The aim is the biaxial strain in its plane that brings the band gap of ZrHf3Se8 (single layer) to 2.278 eV, within 0.010 eV. Calculations with PBE0@PBE in GPAW 26.7.0 answer this. Structural relaxation was carried out beforehand with PBE. The accessible settings are limited to 0, +0.75, +1.5 and +2.25 %.

The calculation at 0 % comes first and gives 2.073 eV. With the first run at an end of the range and its value too low, the remaining candidates all lie on one side. +1.5 % comes next and yields 2.276 eV. This meets the target within tolerance, which ends the search.